**Locating a target in-plane stress for SiGe2Sn (P31m) by scanning the biaxial strain in the (0001) plane**

We determine the biaxial strain in the (0001) plane at which the in-plane stress of SiGe2Sn (P31m) reaches -3.262 GPa within 0.400 GPa, using PET-OMat-S calculations in UPET 0.3.1. Within this study, simulations are restricted to -3, -1.5, +1.5 and +3 %.

Initially, at -3 %, the value is -4.254 GPa. The value so far is too low. Since more stretching needs more tensile stress, the next run uses -1.5 % and gives -2.061 GPa. No setting meets the tolerance. The target of -3.262 GPa lies between the results for the neighbouring settings -3 % and -1.5 %, yet neither is close enough. The closest is -3 %, with -4.254 GPa. A straight line between the two results reaches the target at about -2.3 %.